Target: volume per atom of Ga3In2As2P3 (Cm) equal to 23.891 Å³ ± 0.040 Å³, varying the biaxial strain in the (100) plane. Method: PBE, run in VASP. Only the settings -2.25, -1.5, -0.75 and 0 % can be computed.

At 0 % the calculation yields 24.124 Å³. The current result is too high, and stretching a crystal usually gives it more volume. The search therefore moves to -0.75 %. Result: 23.872 Å³. The tolerance is met, and no further runs are needed. The search took two runs.